Which of these 10 crystals that contain tellurium has a minimum direct gap of 2.4 eV, within 0.1 eV? We calculate the minimum direct gap with HSE06+D3 in VASP, one candidate at a time. Here are the candidates together with their known mean atomic mass.

| candidate | structure | mean atomic mass (u) |
|---|---|---|
| Ga2Bi2Te3S3 | Pm | 103.64 |
| Te2C | P4_2/mnm | 89.07 |
| Sb2TeSe2 | R3m | 105.81 |
| Sc2Sb2Te3Se3 | Pm | 95.31 |
| Sb2Te3 | R-3m | 125.26 |
| Bi3SbTe4Se2 | Pm | 141.70 |
| Mg2Sc2Te2S3 | P-3m1 | 54.43 |
| W2TeSe2S | P3m1 | 114.21 |
| In2Bi2Te3S3 | Pm | 112.66 |
| TeH3C4 | P2_1/c | 22.33 |

Earlier results for crystals that contain tellurium suggest a trend: a higher mean atomic mass usually comes with a smaller minimum direct gap. The choice of candidates follows this trend.

We start with In2Bi2Te3S3. Its minimum direct gap is 1.1 eV. The result is below the target, so the next candidate should have a lower mean atomic mass. We take Te2C, whose mean atomic mass is 89.07 u, and get 2.4 eV. This crystal is the one we were looking for, since its result lies within the tolerance of the target.